## Finding a given effective hole mass among crystals that contain magnesium

Candidates: 16 crystals that contain magnesium. Target effective hole mass 1.9 mₑ ± 0.1 mₑ. One calculation per candidate, r2SCAN, GPAW 26.7.0.

Minimum direct gap for each candidate, from earlier calculations:

| candidate | minimum direct gap (eV) |
|---|---|
| MgCd5Se3S3 (P3m1) | 1.4 |
| MgPb2TeSe2 (Immm) | 1.6 |
| MgZnTeSe (Pmm2) | 1.8 |
| Mg7HgTe8 (Pm) | 1.8 |
| CaMgNF (I-4m2) | 1.6 |
| MgAl2C2 (P-3m1) | 3.4 |
| Mg3Zn5O8 (Pm) | 2.1 |
| MgCuP (P4/nmm) | 0.9 |
| SrMgO2 (P4/mmm) | 2.7 |
| MgB2H8 (P4_2nm) | 5.8 |
| Mg2BeCd2HgTe6 (Pm) | 1.6 |
| CaMg2N2 (P-3m1) | 2.8 |
| CaMg2Bi2 (P-3m1) | 1.2 |
| MgS (zinc blende) | 4.1 |
| Ba3MgNb2O9 (P-3m1) | 3.5 |
| SrMgTe2 (P4/mmm) | 1.0 |

Among crystals that contain magnesium, those with a larger minimum direct gap have mostly had a larger effective hole mass in earlier results, so the search uses minimum direct gap as a guide. The first candidate, MgS, gives 0.7 mₑ. Below target, so larger minimum direct gap next: MgB2H8, minimum direct gap 5.8 eV, gives 2.0 mₑ. That meets the target of 1.9 mₑ, so this crystal is the one looked for. Stopped after two runs.